How I picked one of the crystals of space group P3m1 for its minimum direct gap

Which of 12 crystals of space group P3m1 has a minimum direct gap of 1.5 eV, within 0.1 eV? I worked through them one at a time with G0W0@PBE calculations in VASP 6.6.1. The structures were relaxed beforehand with PBEsol, not with the method used for these values.

These are the candidates and their mean atomic mass, which I already had.

| candidate | mean atomic mass (u) |
|---|---|
| Al3Ga2InN6 | 35 |
| AlIn3P4 | 62 |
| AlGaIn2P4 | 56 |
| GaAlP2 | 40 |
| AlGaAsP | 51 |
| LaAlO3 | 43 |
| ZnCdSeS | 72 |
| B2SbAs | 55 |
| Ga2InBN4 | 40 |
| YScInN3 | 48 |
| Al2InAsP2 | 51 |
| Al2SbP | 52 |

In earlier results for crystals of space group P3m1, the ones with a higher mean atomic mass mostly had a smaller minimum direct gap, which is what I used here.

I began with YScInN3. Its minimum direct gap comes out at 2.9 eV. With the value too high, the next candidate is AlIn3P4, with a higher mean atomic mass (62 u). It yields 1.8 eV. This is too high, so a crystal with a higher mean atomic mass is next: ZnCdSeS, with 72 u. It gives 1.5 eV. That matches 1.5 eV, so this is the crystal I was after, found in three runs.